This page records a search for the biaxial strain in the (100) plane at which the volume per atom of Si2GeO6 (C222) comes to 15.305 Å³, with a tolerance of 0.040 Å³. All runs use rigid-ion Morse in LAMMPS. We can run calculations at -3, -1.5, 0, +1.5 and +3 % and at no other settings.

At 0 %, the first value obtained is 14.888 Å³. As stretching a crystal usually gives it more volume, and the result so far is too low, +1.5 % is tried next. It yields 15.106 Å³. Drawing a straight line through the last two results puts the target at roughly +2.9 %. We therefore run at +3 %, the closest setting available, and get 15.325 Å³. That is close enough to the target of 15.305 Å³, and the search stops after three runs.